The question is at which biaxial strain in the (001) plane the in-plane stress of BaTa2PbO6 (P4/mmm) reaches −4.2 GPa, within 0.8 GPa. I answered it with r2SCAN calculations in VASP. Keep in mind that I can only compute at -2, -1, +1 and +2 %.

My first run was at +2 %, which gives 7.4 GPa. So far the value is too high. We know that more stretching needs more tensile stress, so the next setting I tried was +1 %. It gave 3.9 GPa. Fitting a straight line to the last two points puts the target near −1.3 %, so I ran the closest available setting, −1 %, and got −4.4 GPa. That meets the target within the tolerance, after three runs.

If it helps, all the runs mentioned above are collected below, oldest first.

```
strain (%)  in-plane stress (GPa)
2                             7.4
1                             3.9
−1                           −4.4
```